Here's a search through 11 films with (10-10) faces for a net spin moment per atom of 0.88 μB (tolerance 0.04 μB). Each net spin moment per atom is a PBE calculation in VASP, done one candidate at a time. From earlier calculations we already know the mean nearest-neighbour distance of every candidate:

| candidate | crystal structure | film | mean nearest-neighbour distance (Å) |
|---|---|---|---|
| CrSb(10-10) | – | 10 Å, Sb at the surface | 2.73 |
| Ni(10-10) | – | 9 Å, Ni at the surface | 2.44 |
| Ni2Pd(10-10) | CdI2 type | 11.4 Å | 2.46 |
| NiPt(10-10) | R-3m | 4.7 Å | 2.49 |
| CoRu(10-10) | P-3m1 | 4.6 Å | 2.47 |
| Al2Co(10-10) | P-3m1 | 7.1 Å | 2.53 |
| MnTe(10-10) | NiAs type | 11.0 Å | 2.81 |
| Ni3Cu(10-10) | – | 9 Å, Cu at the surface | 2.48 |
| Ni3Pt(10-10) | – | 9 Å, Pt at the surface | 2.47 |
| MnNiTe2(10-10) | P-3m1 | 10.5 Å | 2.66 |
| MnCdTe2(10-10) | P-3m1 | 14.7 Å | 2.91 |

What helps here is that, in earlier results for films with (10-10) faces, a larger mean nearest-neighbour distance has mostly come with a larger net spin moment per atom. So the mean nearest-neighbour distance can guide which one to check.

The first candidate is Ni3Pt(10-10), and its net spin moment per atom comes out at 0.57 μB.

That's too low, so next is a crystal with a larger mean nearest-neighbour distance: Al2Co(10-10), at 2.53 Å. It gives 0.47 μB.

Al2Co(10-10) went in the opposite direction to what the mean nearest-neighbour distance suggested, so the mean nearest-neighbour distance is only a rough guide. Since the result is below the target, I picked a crystal with a larger mean nearest-neighbour distance, MnNiTe2(10-10) with 2.66 Å, and got 0.86 μB.

This one meets the target of 0.88 μB, so the search ends here after three runs.